PBE calculations in GPAW, one candidate at a time, are used to find which of 15 crystals that contain yttrium reaches a minimum direct gap of 3.55 eV within 0.10 eV. Earlier calculations give the formation energy of each candidate:

| candidate | structure | formation energy (eV/atom) |
|---|---|---|
| Y2Se2S | P-6m2 | −1.7388 |
| LaYBr3Cl3 | P-6 | −2.1964 |
| Y3AlO6 | R3 | −3.3251 |
| YScAlN3 | P3m1 | −1.4439 |
| YTaO4 | I-4m2 | −3.2008 |
| YScInN3 | P3m1 | −1.0639 |
| YTaNbAlO8 | P2 | −2.9690 |
| LaY3O6 | R3 | −3.4988 |
| NaYS2 | R-3m | −1.8902 |
| YAlO3 | P6_3/mmc | −3.2257 |
| YAl3O6 | R3 | −3.0316 |
| YInTe3 | Cc | −0.7700 |
| La5YO9 | R3 | −3.3962 |
| YClO | P4/nmm | −3.1068 |
| YAsO4 | I4_1/amd | −2.3494 |

Earlier results for crystals that contain yttrium show that a higher formation energy mostly goes with a smaller minimum direct gap, which guides the choice. For YAl3O6, the first candidate, the minimum direct gap is 4.95 eV. This is too high, so a crystal with a higher formation energy follows: NaYS2 (−1.8902 eV/atom), giving 3.12 eV. Linear estimation suggests a formation energy of about −2.1584 eV/atom. Among those left, LaYBr3Cl3 (−2.1964 eV/atom) is closest, with a result of 3.40 eV. A linear estimate places the target near a formation energy of −2.3604 eV/atom. The closest remaining candidate, YAsO4 at −2.3494 eV/atom, yields 3.64 eV. The search ends with YAsO4, whose value of 3.64 eV meets the target.